For Si (diamond), the question is what thickness of a hydrogen-capped film with (111) faces gives a band gap of 1.320 eV, within 0.030 eV. Runs at different settings were calculated in CP2K with PBE. Before these calculations, the crystal structures were relaxed with r2SCAN, which is another method. No settings other than 6.3, 9.4, 12.6 and 15.7 Å can be used in the calculations.

A first run is made at 15.7 Å, and it gives 1.058 eV. Since the first result was too low and it came from the setting at the very end of the range, the search had to move in the only direction left. This led to 9.4 Å, which gave 1.309 eV. The result is within the tolerance, so the search is complete after two runs.